At what biaxial strain in the (001) plane does AlGaO3 (Cm) have a band gap of 2.92 eV, within 0.01 eV? Calculations with PBE in ABINIT 10.8.3 answer this. Calculations are available only at the following settings: -0.5, 0, +0.5 and +1 %.

The first run, at 0 %, gives 3.03 eV. This is too high. A single run does not show which way to go, so a second run is made at +0.5 %. It gives 2.98 eV.

Drawing a straight line through the two latest results puts the target near +1.10 %. At +1 %, the nearest setting, the result is 2.93 eV. With that, the result lies within the tolerance, and the search stops after three runs.

Listed in order of execution, the runs are as follows.

| strain (%) | band gap (eV) |
|---|---|
| 0 | 3.03 |
| 0.5 | 2.98 |
| 1 | 2.93 |